Which pressure gives TaNbTe2SeS (P3m1) the right density

Here we're looking for the pressure that gives TaNbTe2SeS (P3m1) a density of 8.376 g/cm³, within 0.050 g/cm³. The calculations are done with r2SCAN+D3(BJ) in VASP. Keep in mind that the choices are 0, 2, 4 and 8 GPa. We can't do a run at any other setting.

First try: 0 GPa, which gives 7.379 g/cm³.

The value so far is too low, and we know that pressure raises the density. That points us to 2 GPa, which gives 7.708 g/cm³.

From a straight line through the last two runs, the target should be around 6.1 GPa. We run at 8 GPa, the nearest available setting, and get 8.387 g/cm³.

That lands inside the tolerance around the target of 8.376 g/cm³, so we stop.